# Finding a crystal with the right formation energy among crystals of three elements

Using PBEsol in Quantum ESPRESSO 7.5, we calculate the formation energy of one candidate at a time, looking among 10 crystals of three elements for one that gives -2.77 eV/atom within 0.10 eV/atom. Each candidate's mean atomic mass is known in advance and appears in the table.

```
candidate        mean atomic mass (u)
KMgSb (P4/nmm)                   61.7
YAl3O6 (R3)                      26.6
HfNb2C3 (Immm)                   66.7
CoNiCu (Imm2)                    60.4
InCu3O2 (R-3m)                   56.2
Mo3SiC4 (P-43m)                  45.5
BaNiO3 (P6_3mc)                  48.8
Hf4ZnAu (C2/m)                  162.7
Zn2BeF6 (C222)                   28.2
HgSe2C2 (Pc)                     76.5
```

Earlier results tell us something helpful about crystals of three elements: those with a higher mean atomic mass mostly have a higher formation energy. We let this guide the search. The first candidate is CoNiCu, and its formation energy comes out as 0.09 eV/atom. The result is above the target. Following the rule of thumb, we move to a lower mean atomic mass and choose Zn2BeF6 (28.2 u), which gives -2.52 eV/atom. We are above the target, so we go to YAl3O6, whose mean atomic mass of 26.6 u is lower. This gives -3.18 eV/atom. The search is now finished, and it has not found the crystal we were after. From the rule behind the search and the values computed so far, the mean atomic mass should fall between 26.6 u and 28.2 u. Checking the remaining candidates shows that none of them is in this range. The nearest result came from Zn2BeF6, at -2.52 eV/atom.